Determination of the pressure that gives Li2TaNbO6 (Fm-3m) a prescribed change in volume per atom

The change in volume per atom of Li2TaNbO6 (Fm-3m) depends on the pressure. The setting at which it reaches -4.3 %, within 0.2 %, is located here by calculations with PBEsol in VASP 6.6.1. The available settings are restricted to 2.5, 5, 7.5 and 10 GPa, and no intermediate values can be computed.

At 7.5 GPa, the starting point, the result is -3.4 %.

Being too high, this value calls for a second run, since the direction of change cannot be inferred from one result. At 10 GPa the value is -4.4 %.

The deviation from the target is within the tolerance, and the search ends here.

If one interpolates between the runs, the setting for exactly -4.3 % is about 9.75 GPa.